### Search over strain along [0001] under uniaxial stress for a target band gap in La2O3 (P-3m1)

This report covers a search for the strain along [0001] under uniaxial stress that gives La2O3 (P-3m1) a band gap of 3.69 eV within 0.01 eV, based on LDA calculations in VASP. Relaxation of the structures had been done separately with PBEsol. Only -3.6, -2.4, -1.2 and 0 % are available as settings for the runs.

Starting at -2.4 %, the result is 3.63 eV. Too low. With one point the trend is unknown, so 0 % is tried next, giving 3.73 eV. By a linear estimate the target lies at about -1.0 %. The nearest setting, -1.2 %, is run next and gives 3.68 eV. That meets the target of 3.69 eV within the set tolerance, so no further runs are needed.